# Screening crystals of space group P3m1 by effective electron mass

The task is to find, among 9 crystals of space group P3m1, the one with an effective electron mass of 0.14 mₑ within 0.02 mₑ. Calculations with LDA in GPAW 26.7.0 with local orbitals treat the candidates one by one. A separate method, r2SCAN+D3(BJ), supplies the relaxed crystal structures used here.

Earlier calculations provide the minimum direct gap of every candidate. The table shows these values.

```
candidate,minimum direct gap (eV)
SnSeS,1.21
Ga3InSe4,0.46
Ga3InS4,1.10
PtSnS4,1.42
Zr2Sn2SeS7,1.16
Ga3In5S8,0.68
ScAlSe3,1.04
Ga4TeSe3,0.41
Hf2Sn2SeS7,1.21
```

The search relies on a trend from earlier results for crystals of space group P3m1: where the minimum direct gap is larger, the effective electron mass is mostly larger as well.

The first result, for SnSeS, is 0.35 mₑ.

The result exceeds the target. The search moves to a smaller minimum direct gap and takes Ga3In5S8 (0.68 eV), which gives 0.15 mₑ.

The search ends here, after two runs, with this crystal as the answer.